This search looks for the share of Ga replaced by Al that brings the density of Ga3As2P (Imm2) to 3.73 g/cm³, with a tolerance of 0.06 g/cm³, using PBEsol calculations run in VASP. We were able to run the calculations at 0, 16.7, 66.7, 83.3 and 100 %, and at no other settings.

We begin at 66.7 %, which yields 3.84 g/cm³.

That result is too high. To see which direction lowers it, a second run is made at 83.3 %, giving 3.56 g/cm³.

Since the settings 66.7 % and 83.3 % are neighbours and their results bracket the target of 3.73 g/cm³ without either falling within the tolerance, no available setting satisfies the requirement. The closest is 66.7 %, which gives 3.84 g/cm³. A straight-line estimate puts the target at about 73 %.